The question is which of 10 crystals that contain antimony reaches a bulk modulus of 118.36 GPa, within 3.00 GPa. Each candidate is calculated in turn, with PBEsol in VASP.

Known values of volume per atom from earlier calculations are given in the table for each candidate.

| candidate | structure | volume per atom (Å³) |
|---|---|---|
| Ti3Sb | Pm-3n | 17.1 |
| Sn2SbCl | P-6m2 | 29.4 |
| Na2LiSb | P6_3mc | 25.9 |
| Al3GaSb4 | I-42m | 29.2 |
| Ga4SbAsP2 | Pmm2 | 22.6 |
| In2BSbAs2 | Imm2 | 24.3 |
| AlGa2InSb4 | P-42m | 30.2 |
| Al2SbP | P3m1 | 24.6 |
| NiSb | rock salt | 17.4 |
| AlGaIn2SbAs3 | Pmm2 | 26.8 |

Earlier results for crystals that contain antimony show a trend. Those with a larger volume per atom mostly have a lower bulk modulus. This guides the choice of candidates.

First candidate: Ga4SbAsP2. Its bulk modulus comes out at 70.34 GPa.

The last result is too low, so the search moves to a smaller volume per atom. Ti3Sb (17.1 Å³) gives 129.82 GPa.

A straight line through the last two results puts the target at a volume per atom of about 18.2 Å³. Of the candidates left, NiSb comes nearest with 17.4 Å³, and it gives 120.37 GPa.

It matches 118.36 GPa within the tolerance. The search ends with this crystal.